Locating the target shear modulus in a screen of crystals that contain titanium

Which of 14 crystals that contain titanium has a shear modulus of 158 GPa, within 5 GPa? We calculate the shear modulus for one candidate at a time, with PBEsol in the unnamed plane-wave code. Known volume per atom of the candidates, from earlier calculations:

| candidate | structure | volume per atom (Å³) |
|---|---|---|
| TiAlWC | P-3m1 | 13.2 |
| Ca2TiMn2O8 | C2/m | 11.6 |
| Ba2TiPbO6 | Amm2 | 14.4 |
| Ti3NbCN3 | P4mm | 9.8 |
| TiNi3 | Cu3Au type | 11.3 |
| SrTiO3 | I4/mcm | 11.8 |
| Ti3Ni2Mo | P4/mmm | 13.9 |
| TiNiWMo | F-43m | 14.3 |
| HfTiSi | P4/nmm | 16.7 |
| TiNbN2 | P4/nmm | 9.9 |
| TiMo3 | Pm-3n | 15.5 |
| Sr2TiRuO6 | Fm-3m | 11.8 |
| Ti4Co4Sb3As | P-43m | 15.9 |
| Zr2TiTaN4 | P4/mmm | 10.9 |

For crystals that contain titanium, earlier results link a larger volume per atom mostly to a lower shear modulus. The next candidate is chosen accordingly.

Starting with Ca2TiMn2O8, we obtain a shear modulus of 61 GPa.

Below target. The next candidate, Ti3NbCN3, has a smaller volume per atom of 9.8 Å³ and gives 197 GPa.

A linear estimate from the last two results places the target near a volume per atom of 10.3 Å³. The closest remaining candidate is TiNbN2, at 9.9 Å³, which gives 177 GPa.

Above target. The next candidate, Zr2TiTaN4, has a larger volume per atom of 10.9 Å³ and gives 170 GPa.

Since the value is too high, we pick TiNi3, whose volume per atom is larger at 11.3 Å³. The result is 109 GPa.

The search has ended without a match. The results so far and the search rule put the wanted volume per atom between 10.9 Å³ and 11.3 Å³, but no untried candidate falls in that range. The closest result came from Zr2TiTaN4, with 170 GPa.